Our target is a mean nearest-neighbour distance of 2.1775 Å for BaSrNb2O6 (P4/mmm), with a tolerance of 0.0010 Å. The setting we vary is the biaxial strain in the (001) plane, and each run uses PBEsol in VASP. Only the settings -2.25, -1.5, -0.75 and 0 % can be used for runs.

The first run, at 0 %, gives 2.1826 Å. The next run uses −1.5 %. It was chosen because the value so far is too high and because stretching a crystal usually moves its atoms apart. The result is 2.1696 Å.

From a straight line through the last two points, the target should lie near −0.59 %. The nearest setting we can use is −0.75 %, and it gives 2.1778 Å. With that, the target is reached within the tolerance and the workflow stops.